Finding a crystal with a given density among crystals that contain silicon

Which of 12 crystals that contain silicon has a density of 9.099 g/cm³, within 0.300 g/cm³? We calculate the density for one candidate at a time, with PBEsol in VASP 6.6.1.

The table gives the known mean atomic mass of each candidate.

\begin{tabular}{lrr}
\hline
candidate & structure & mean atomic mass (u) \\
\hline
WSiC2 & Cm & 58.99 \\
Ga4Si2SeS & I-4 & 55.76 \\
Sc3CuAu2Si3 & Amm2 & 75.18 \\
NiPt3Si4 & P2\_1/m & 94.53 \\
NbSiGe2Sn2C2 & P3m1 & 65.96 \\
HfVSiGe & Cm & 82.54 \\
Nb2CoNiSi2 & R-3m & 59.93 \\
SiAs2O7 & P2\_1/c & 28.99 \\
ZrSiC2 & P4/mmm & 35.83 \\
BaMgSi & P4/nmm & 63.24 \\
KAlSi & half-Heusler & 31.39 \\
Ta2SiS & Amm2 & 105.51 \\
\hline
\end{tabular}

Among crystals that contain silicon, a higher mean atomic mass mostly goes with a higher density, as earlier results show. This guides our next pick. NiPt3Si4 goes first. It gives 11.106 g/cm³. Above the target. Next comes HfVSiGe, with a lower mean atomic mass of 82.54 u. It gives 8.904 g/cm³. This crystal fits the target of 9.099 g/cm³. We end the search here.